Among 12 crystals of space group R3m that contain antimony, we seek one with a minimum direct gap of 0.41 eV within 0.05 eV. The minimum direct gap is calculated for one candidate at a time with r2SCAN in VASP. Earlier calculations provide the volume per atom for every candidate, as summarised in the following table.

```
candidate	volume per atom (Å³)
Al4SbP3	22.52
ZnInSbTe	32.12
AlIn4Sb5	34.03
AlSbAsN	20.56
Al3Ga4InSb8	29.90
Al2Ga2Sb3As	27.51
SrSbH	26.69
ZnAlSbTe	29.07
AlGaSbAs	25.84
AlCdSbS	27.41
Al5SbAs3P	23.61
Al7Sb2As2P3	23.56
```

Within crystals of space group R3m that contain antimony, a larger volume per atom has mostly been found together with a smaller minimum direct gap in previous results, and this observation informs which candidate is examined next. For the first candidate, AlSbAsN, the calculation yields 1.01 eV. The result being too high, the search proceeds to AlGaSbAs, whose volume per atom of 25.84 Å³ is larger. It returns 0.84 eV. With the result too high, Al3Ga4InSb8 is selected for its larger volume per atom (29.90 Å³). Its calculated value is 0.38 eV. This identifies the crystal sought, and no further candidates need to be examined.